The task was to find the biaxial strain in the (0001) plane that brought the band gap of MgZnO2 (R3m) to 1.624 eV, within 0.004 eV. Each run was a PBE calculation done in VASP. We could only run calculations at 0, +1, +2 and +3 %, so we limited the search to these settings.

We began with a run at +1 %, which gave 1.600 eV.

That was too low. To learn which way the value changed, we ran a second calculation at +3 %, which gave 1.542 eV.

A straight line through the last two runs reached the target at about +0.2 %. The nearest setting available was 0 %, which gave 1.623 eV.

That result fell within the tolerance of the target, and we ended the search after three runs.